**Screening crystals of space group R3 that contain oxygen for a given minimum direct gap**

Using PBE+D3 in CP2K, we calculate the minimum direct gap of 10 crystals of space group R3 that contain oxygen one by one until a value of 1.742 eV, within 0.100 eV, is found. For each candidate, the mean atomic mass is available in advance, as listed below.

\begin{tabular}{lr}
\hline
candidate & mean atomic mass (u) \\
\hline
AlGa3O6 & 33.21 \\
MgIn2GeO6 & 42.26 \\
Ba3Mg2ZnB3O9F3 & 36.16 \\
Ba3CaMg2B3O9F3 & 34.96 \\
In2GeSnO6 & 51.70 \\
ZnCdSn2O6 & 51.12 \\
Ba3Mg2CdB3O9F3 & 38.40 \\
AlGaIn2O6 & 42.23 \\
MgZnSn2O6 & 42.31 \\
In2CdGeO6 & 51.07 \\
\hline
\end{tabular}

Among crystals of space group R3 that contain oxygen, a higher mean atomic mass mostly goes with a smaller minimum direct gap, according to earlier results. The search uses this trend.

1. For In2GeSnO6, the first candidate, the minimum direct gap comes out as 1.544 eV.
2. The value is too low. We therefore turn to In2CdGeO6, whose mean atomic mass is lower at 51.07 u, and obtain 0.977 eV.
3. The result for In2CdGeO6 moved away from the target, against the rule of thumb, so the mean atomic mass is not the only factor. The search continues. To raise the result, we select MgZnSn2O6, with a lower mean atomic mass of 42.31 u. Its value is 1.776 eV.

With a result matching 1.742 eV, this crystal is the one sought, identified after three runs.